This search concerns Be4I5Br3 (P1) and its volume per atom. The target is 32.028 Å³, with a tolerance of 0.030 Å³. The setting to vary is the biaxial strain in the (001) plane, and the runs use r2SCAN+D3(BJ) in VASP 6.6.1. Runs can be carried out at -1.5, -1, -0.5 and 0 % and at no other settings.

The first setting tried is -0.5 %. The calculation gives 31.823 Å³.

At this point the value is too low. The relevant fact is that stretching a crystal usually gives it more volume. This points to 0 % as the next setting. The run gives 32.026 Å³. The result falls inside the tolerance. The search is complete.